# The density of states near the Fermi level of crystals of space group R-3m that contain platinum: a screening for a specified value

Among 8 crystals of space group R-3m that contain platinum, a crystal with a density of states near the Fermi level of 0.5 states/eV per atom, within 0.1 states/eV per atom, is sought. Candidates are calculated one after another with LDA, using FLEUR. Structural relaxation had been performed separately, with PBE, before the values reported here were computed. The following table lists the candidates with their previously known mean atomic mass.

```
candidate,mean atomic mass (u)
CoPt,127
NiPt,127
PdPt,151
CoPtO2,72
Al3Pt2,94
FeNi4Pt2,97
CuPt,129
Al2Cu3Pt3,104
```

Earlier results show a trend for crystals of space group R-3m that contain platinum: those with a higher mean atomic mass mostly have a higher density of states near the Fermi level. Candidates are chosen with this in mind. The first candidate is NiPt, with a calculated density of states near the Fermi level of 1.7 states/eV per atom. Because the result lies above the target, the choice falls on a crystal with a lower mean atomic mass, namely Al3Pt2 (94 u). The calculated value is 0.5 states/eV per atom. This satisfies the tolerance, so the crystal is the one sought. The search required two runs in total.